### Selection from crystals of three elements on the basis of minimum direct gap

We require a crystal, from 9 crystals of three elements, whose minimum direct gap is 1.0 eV (tolerance 0.2 eV). Each candidate is calculated in turn with the unnamed code at the HSE06 level. The mean nearest-neighbour distance of each candidate is known from earlier calculations and is listed below.

| candidate | mean nearest-neighbour distance (Å) |
|---|---|
| Li2ZrF6 (P-31m) | 2.02 |
| RbReO4 (I4_1/a) | 1.93 |
| Sc2GeTe4 (I-4m2) | 2.89 |
| Y3NbO7 (Cmcm) | 2.08 |
| ZnSnP2 (I-42d) | 2.43 |
| Zn3HgS4 (P3m1) | 2.37 |
| AlBAs2 (P3m1) | 2.21 |
| SrPbO3 (I4/mcm) | 2.23 |
| SrTiO3 (I4/mcm) | 2.10 |

In crystals of three elements, earlier calculations show the minimum direct gap tending to be smaller when the mean nearest-neighbour distance is larger. Candidates are chosen with this in mind.

ZnSnP2 was calculated first and gives 1.7 eV. Since the value is too high, the search moves to a larger mean nearest-neighbour distance and takes Sc2GeTe4 (2.89 Å), which yields 0.8 eV. That matches the target of 1.0 eV, so this is the crystal being looked for.